Calculations with PBEsol in VASP were used to find the share of Zr replaced by Al at which Zr (fcc) has a mean nearest-neighbour distance of 3.067 Å, within 0.020 Å. The answer has to be looked for among 0, 25, 50, 75 and 100 %, since runs are possible at these settings only.

The search was started at 50 %, where 2.970 Å was obtained. Too low a value was obtained, and one run does not show which way to go. A second run at 75 % gave 2.880 Å. A straight line through the last two runs reaches the target at about 23 %. The nearest available setting, 25 %, was run next and gave 3.063 Å. The target of 3.067 Å is met within the tolerance, so no further runs were needed.